# Search over biaxial strain in the (001) plane for a target maximum zone-centre phonon frequency without LO shift of TiN (rock salt)

The biaxial strain in the (001) plane is sought at which the maximum zone-centre phonon frequency without LO shift of TiN (rock salt) comes to 495.1 cm⁻¹, to within 4.0 cm⁻¹. Runs use SevenNet-l3i5 with SevenNet. The entries for this crystal cover 0, +1.2, +2.4 and +3.6 % and no other settings.

The search begins at +3.6 % with a result of 539.8 cm⁻¹. Because the first run, at the end of the range, gave too high a value, all remaining candidates lie on one side. The next is +1.2 %, with a result of 503.3 cm⁻¹. The change was in the right direction but too small. A run further on, at 0 %, gives 485.6 cm⁻¹. Neither 0 % nor +1.2 %, two neighbouring settings, gives a result within the tolerance, although the target of 495.1 cm⁻¹ lies between them. Setting +1.2 % is closer, with 503.3 cm⁻¹. The target would be reached at about +0.6 % on a straight line between the two.

In the following table, the runs are listed in the order in which they were carried out.

```
strain (%)  max. phonon at Γ, no LO shift (cm⁻¹)
3.6                                        539.8
1.2                                        503.3
0                                          485.6
```